Using PBEsol in the unnamed plane-wave code, we compute the Young's modulus of 12 crystals that contain tin one by one until a candidate reaches 132 GPa within 4 GPa.

For each candidate, the mean nearest-neighbour distance is known from earlier calculations, as the following table shows.

```
candidate,mean nearest-neighbour distance (Å)
Sn9Pb3O16 (C222),2.1356
Si2Ge2SnC (P3m1),2.1886
Sr4TiSnO8 (C2/m),2.1046
Cu2AuSn (Amm2),2.6663
GeSnO2 (P4mm),2.1146
Cu3Sn (P6_3/mmc),2.6007
RbSn2AsBr2 (P-6m2),3.1116
Cs2SnF6 (Fm-3m),2.2639
VSnO4 (Pmn2_1),1.9289
Ge3Sn3N8 (P-6),1.8985
Ag2HgSnTe3S (Cc),2.5987
GeSn (zinc blende),2.6484
```

The choice of candidates follows a trend seen in earlier results for crystals that contain tin. In these, a larger mean nearest-neighbour distance usually comes with a lower Young's modulus. The first candidate is Cs2SnF6, whose Young's modulus comes out at 15 GPa. To bring the value up, we move to Ge3Sn3N8, which has a smaller mean nearest-neighbour distance (1.8985 Å). Its result is 132 GPa. The search ends with Ge3Sn3N8, whose value of 132 GPa matches 132 GPa within the tolerance.